# Screening crystals of space group P3m1 for a target elastic constant C44

Which of 10 crystals of space group P3m1 has an elastic constant C44 of 45.09 GPa, within 2.00 GPa? The elastic constant C44 is calculated for one candidate at a time with PET-OMAD-S+D3(BJ) in UPET. The mean nearest-neighbour distance of each candidate is known from earlier calculations and is listed below.

\begin{tabular}{lr}
\hline
candidate & mean nearest-neighbour distance (Å) \\
\hline
AlGaPN & 2.04 \\
MgCdHgS3 & 2.46 \\
AlGaIn4P6 & 2.43 \\
Mg4Si3SnN8 & 1.82 \\
Si2SnC3 & 1.91 \\
Mo4TeSe3S4 & 2.44 \\
ZnCd2HgS4 & 2.43 \\
AlGa2As2P & 2.38 \\
W4Te3Se5 & 2.56 \\
Al3In5P4N4 & 2.18 \\
\hline
\end{tabular}

Among crystals of space group P3m1, a larger mean nearest-neighbour distance has in earlier results mostly gone together with a lower elastic constant C44. The search makes use of this tendency.

1. Calculation begins with Al3In5P4N4, which gives 30.53 GPa.
2. Since the value falls short of the target, the next candidate has a smaller mean nearest-neighbour distance. This is AlGaPN (2.04 Å), which yields 44.17 GPa.

This is the crystal that was sought, and the search ends here.